We want to find, among 10 crystals that contain oxygen, one whose band gap is 2.798 eV to within 0.200 eV. Each candidate is calculated in turn with HSE06+D4 in the unnamed code. The geometries were taken from an earlier relaxation with PBEsol. The following table lists the mean atomic mass of all candidates, which is already available.

```
candidate,mean atomic mass (u)
NaLiCu2O2 (Immm),32
Al2SiO5 (P-1),20
CaZn3O4 (R3m),38
Al2SiO5 (C2/c),20
SiO2 (P4_12_12),20
NaCuO (I4/mmm),34
InAgO2 (R-3m),64
Na3LiCu4O4 (Imm2),33
LiCuO (I4/mmm),29
NaLi3Cu4O4 (Imm2),30
```

Earlier results for crystals that contain oxygen show that those with a higher mean atomic mass mostly have a smaller band gap, and this guides which candidate to try next.

The first candidate is Al2SiO5 (C2/c), and its band gap comes out as 7.798 eV. The target lies below this value. The next crystal should have a higher mean atomic mass, and CaZn3O4, at 38 u, is chosen. Its result is 2.681 eV. With this result the search is complete, as this crystal is the one we set out to find.